The aim is to find the biaxial strain in the (0001) plane at which NbN (WC type) has a density of 8.22 g/cm³, to within 0.02 g/cm³. Each trial setting is calculated with PBE using the unnamed code. Runs are available at -2.4, -1.6, -0.8 and 0 % and at no other settings.

The first run, at 0 %, gives 8.11 g/cm³. The value obtained so far is too low. Since stretching a crystal usually lowers its density, the next run uses -0.8 %, which gives 8.22 g/cm³. That is within the tolerance, and the search stops here, after two runs in total.